For SrCu2O2 (I4_1/amd), the question is which strain along [001] under uniaxial stress brings the uniaxial stress to 1.603 GPa, within 0.300 GPa. Runs with r2SCAN+D4 in the unnamed code settle it. We are restricted to the settings -2, -1, +1 and +2 %, since these are the only ones for which calculations can be run.

A first calculation at +2 % yields 2.704 GPa. It helps here to recall that more stretching needs more tensile stress. The value obtained so far is too high, so the next run uses +1 %, on the side this indicates, and yields 1.397 GPa. The result meets the target of 1.603 GPa within the tolerance, which ends the search after two runs.